A search was made for the share of Ni replaced by Pt at which the density of Ta2Ni (I4/mcm) equals 16.71 g/cm³ to within 0.10 g/cm³, using PET-OMat-S as implemented in UPET 0.3.1. Calculations are available only at 0, 25, 50, 75 and 100 %, so the search is confined to these settings.

A first run at 25 % produces 15.56 g/cm³.

The result lies below the target. To find out which way to go, a further run at 0 % was performed, which gives 14.90 g/cm³.

A linear estimate based on the two most recent runs places the target near 69 %, so the next calculation is made at 75 %, the closest available setting. It yields 16.78 g/cm³.

This lies within the tolerance, and the search ended there.

All runs mentioned in the preceding account are summarized below in their original order.

```
share replaced (%)	density (g/cm³)
25	15.56
0	14.90
75	16.78
```